### Sc2O3 (R-3c): pressure required for a specified volume per atom

The task is to find the pressure at which the volume per atom of Sc2O3 (R-3c) reaches 11.89 Å³, within 0.02 Å³. Each run is a PBE calculation in SIESTA. The set of permitted settings is limited to 0, 2, 4 and 6 GPa.

At 2 GPa, the first run yields 11.74 Å³.

It is known that pressure lowers the volume per atom. As the value so far is too low, 0 GPa is the appropriate next setting. It yields 11.88 Å³. This value is close enough to the target, and the search stops here.